At which strain along [100] under uniaxial stress does the volume per atom of Mg2As2O7 (C2/m) reach 12.413 Å³, within 0.010 Å³? We answer this with PBE calculations in VASP. Runs can be performed at -2, -1, 0, +1 and +2 %, but not at any intermediate setting.

The first calculation, at 0 %, yields 12.292 Å³. The value we have is too low, and stretching a crystal usually gives it more volume. This places the next run at +2 %, which returns 12.408 Å³. The result falls within the tolerance, and no further runs are needed.